For NaLiTa2S6 (R32), the pressure giving a density of 5.06 g/cm³ within 0.06 g/cm³ is sought by calculation (PBEsol, VASP). Settings that can be run are limited to 0, 5, 10, 15 and 20 GPa.

The first calculation, at 20 GPa, yields 5.87 g/cm³. So far the value is too high. The next run uses 10 GPa, chosen because pressure raises the density. It gives 5.43 g/cm³. From a linear estimate through the last two points, the target lies at about 1.6 GPa. The nearest setting available is 0 GPa, which gives 4.90 g/cm³. Straight-line estimate: 3.0 GPa. Next run at the nearest available setting, 5 GPa. Result 5.18 g/cm³. Between 0 GPa and 5 GPa there is no further setting, and the target 5.06 g/cm³ lies between their results without either being within tolerance. Nearest result: 5.18 g/cm³, from 5 GPa. Estimated crossing by straight line: about 2.9 GPa.

The table gives every run in order of execution.

| pressure (GPa) | density (g/cm³) |
|---|---|
| 20 | 5.87 |
| 10 | 5.43 |
| 0 | 4.90 |
| 5 | 5.18 |